## Pressure needed for MgAl2O4 (spinel) to reach a target mean nearest-neighbour distance

The task was to find the pressure at which the mean nearest-neighbour distance of MgAl2O4 (spinel) reached 1.913 Å, within 0.001 Å. This was determined with PBEsol calculations in VASP 6.6.1. Runs were possible only at 0, 1.5, 3 and 4.5 GPa.

The first run, at 1.5 GPa, gave 1.922 Å.

The last result was too high. The next setting, 4.5 GPa, was chosen on the side indicated by the fact that pressure usually brings the atoms closer together. It gave 1.913 Å.

That value lay within the tolerance, and the search was closed.